## Adjustment of pressure to reach a prescribed lattice parameter c for NbO2 (I4_1/a)

The pressure at which the lattice parameter c of NbO2 (I4_1/a) reaches 5.9011 Å within 0.0020 Å is sought. It is determined by HSE06 calculations with the unnamed code. Calculations can be carried out only at 0, 1.5, 3 and 6 GPa.

A first run is made at 0 GPa, giving 5.9377 Å. It is known that pressure usually shortens the lattice parameters. With the current value too high, 3 GPa was therefore chosen next, and 5.9201 Å was obtained. From a straight line through the last two results, the target is expected at about 6.2 GPa. The run at 6 GPa, the nearest possible, gives 5.9015 Å. The target of 5.9011 Å is thus met within the tolerance, and the search is concluded after three runs.